Setting the biaxial strain in the (001) plane so that NbMnAlCo (F-43m) has the required density

Find the biaxial strain in the (001) plane that brings the density of NbMnAlCo (F-43m) to 7.74 g/cm³ within 0.01 g/cm³. Calculations use PBEsol in VASP 6.6.1. Calculations can only be run at the following settings: -1.5, -1, -0.5 and 0 %.

The first run, at 0 %, gives 7.64 g/cm³. The value so far is too low. Since stretching a crystal usually lowers its density, the next setting to try is −0.5 %, which gives 7.69 g/cm³. A straight line through the two latest results meets the target near −1.00 %, so the next run is at −1 %: 7.74 g/cm³. The result agrees with the target of 7.74 g/cm³ within the tolerance, so no further runs are needed.